## Finding the share of Mo replaced by W at which ZrMo2N3 (Cmc2_1) reaches a target lattice parameter a

In this protocol the share of Mo replaced by W is varied until the lattice parameter a of ZrMo2N3 (Cmc2_1), calculated with PET-MAD-S 1.6 in UPET 0.3.1, matches 2.956 Å within 0.003 Å. Only the settings 0, 25, 50, 75 and 100 % are admissible in the runs, which means that the search proceeds over these values alone.

The first run, at 75 %, gives 2.937 Å. The result lies below the target. One run alone does not reveal the direction in which to move, so we try 50 % next and obtain 2.951 Å. Since the previous step was in the right direction but too short, we proceed to 25 %, where the result is 2.964 Å. No setting reaches the target of 2.956 Å within the tolerance. The results for the neighbouring settings 25 % and 50 % lie on either side of it, and 50 %, with 2.951 Å, is the closer one. A straight line through both results crosses the target at approximately 40 %.